We looked for the biaxial strain in the (001) plane that brings the band gap of KLaSn2O6 (P4/mmm) to 1.22 eV (tolerance 0.02 eV), calculating with revPBE in FLEUR. Relaxation of the structures had been done with r2SCAN ahead of these runs. Only 0, +0.8, +1.6 and +2.4 % can be used as settings for the runs.

We started at 0 %, which gives 1.60 eV. Starting from an extreme setting gave a value above the target. That leaves only the settings on one side, and +0.8 % comes next, at 1.47 eV. Drawing a straight line through the last two results suggests about +2.34 %. The nearest setting we can use is +2.4 %, giving 1.21 eV. That falls within the tolerance, which ends the search after three runs.